## What pressure gives AlB2N3 (R32) the minimum direct gap we want?

We want the pressure at which AlB2N3 (R32) has a minimum direct gap of 2.067 eV, to within 0.010 eV, and we find it with LDA calculations in VASP. The structures themselves were not relaxed in these calculations. That step had been done earlier with rVV10. The choice is limited to the settings that can actually be calculated, namely 0, 0.5, 1 and 2 GPa.

A first calculation at 0 GPa yields 2.159 eV. The opening run sat at one end of the range of settings, and its value was too high. With only one direction left to explore, we move to 1 GPa, which produces 2.094 eV. That was a step the right way, but not a big enough one. At 2 GPa, further along, the result is 2.038 eV. The search ends without a match. Settings 1 GPa and 2 GPa sit next to each other and bracket the target of 2.067 eV, but both results miss it by more than the tolerance. Of the two, 1 GPa comes closer, with 2.094 eV. Drawing a straight line between them puts the target at roughly 1.48 GPa.

For reference, here are all the runs, in the order they were carried out.

| pressure (GPa) | minimum direct gap (eV) |
|---|---|
| 0 | 2.159 |
| 1 | 2.094 |
| 2 | 2.038 |